## Search over thickness of a film with (010) faces for a chosen minimum direct gap of Mg2ZnHgSe4 (Cm)

Goal: find the thickness of a film with (010) faces that brings the minimum direct gap of Mg2ZnHgSe4 (Cm) to 2.034 eV, give or take 0.040 eV. Method: PBEsol, code: SIESTA 5.4.2. Runs are possible only at 4.2, 6.3, 8.4 and 10.5 Å.

A first calculation at 4.2 Å yields 2.646 eV.

With the first run at an end of the range and its value too high, there is just one side left to search. Next in line is 8.4 Å, giving 2.054 eV.

That is within the tolerance, so the search ends here.